Searching among films with (100) faces that contain phosphorus for a given ionisation energy

Among 11 films with (100) faces that contain phosphorus, the aim was to find one with an ionisation energy of 5.115 eV, within 0.040 eV. Each candidate was calculated separately with r2SCAN in the unnamed code. From earlier calculations, the band gap of every candidate was already known. These values are listed below.

```
candidate        crystal structure    film  band gap (eV)
Cd2SiSnP4(100)                 I-4   8.6 Å           1.08
Ga6Sb2AsP3(100)                 C2  12.3 Å           1.11
Ag3PSe4(100)                Pmn2_1   3.9 Å           1.54
AlGa4As3P2(100)              I-4m2   7.9 Å           1.40
Al5As2P3(100)                 Imm2   7.9 Å           1.71
In5Sb2P3(100)                 Imm2   4.3 Å           1.80
ScPO4(100)                     I-4   5.7 Å           5.41
Sr2ZnAsP(100)               Cmc2_1   6.3 Å           0.58
CoP2(100)                   P2_1/c  10.1 Å           0.15
Al3In2P5(100)                 Imm2   8.0 Å           1.88
BeCdSn2P4(100)                 I-4   8.5 Å           1.07
```

Since earlier results for films with (100) faces that contain phosphorus mostly paired a larger band gap with a higher ionisation energy, this was used to decide which candidate to try.

First, In5Sb2P3(100) was calculated, giving an ionisation energy of 5.373 eV.

This was too high, so a crystal with a smaller band gap was chosen next: AlGa4As3P2(100), whose band gap was 1.40 eV. It gave 5.428 eV.

The result for AlGa4As3P2(100) did not follow the rule of thumb and moved away from the target. Other factors besides the band gap must have played a part, and the search went on. To bring the value down, a candidate with a smaller band gap was needed. The choice was BeCdSn2P4(100), at 1.07 eV, and its result was 4.974 eV.

A straight line through the last two results put the target at a band gap of about 1.17 eV. Of the remaining candidates, Ga6Sb2AsP3(100) came closest, with 1.11 eV, and it gave 5.101 eV.

This met the target: Ga6Sb2AsP3(100) gave 5.101 eV, and four runs had been needed in total.